Here we look for the thickness of a film with (11-20) faces at which the minimum direct gap of GaInAs2 (P3m1) equals 1.23 eV, within 0.01 eV, based on PBEsol calculations in the unnamed plane-wave code. Runs are available only at the following settings: 4.1, 6.2, 8.3 and 10.3 Å.

The search starts at 10.3 Å, which gives 0.93 eV.

The search started at one end of the range of settings. That first value was too low, so the search has to head the other way. Trying 6.2 Å gives 1.25 eV.

The results at 6.2 Å and 10.3 Å bracket the target. A run at 8.3 Å, in between, gives 1.23 eV.

The result lies within the tolerance, and the search is finished.